## Finding the biaxial strain in the (0001) plane that gives HfSiC2 (P3m1) the wanted band gap

For HfSiC2 (P3m1), the band gap should come to 1.537 eV, within 0.030 eV, and the task is to find the biaxial strain in the (0001) plane that does this. Calculations are made with optB88-vdW in CP2K 2026.2. The calculations can be set up at -1.6, -0.8, 0, +0.8 and +1.6 %, and at no other settings.

At −0.8 % the result is 1.105 eV. That is lower than wanted. A second run at −1.6 %, to find the direction, gives 0.969 eV. From the last two runs, a linear estimate gives +1.74 %. The closest setting available is +1.6 %, and it gives 1.530 eV. That is close enough to the target of 1.537 eV, and the search stops after three runs.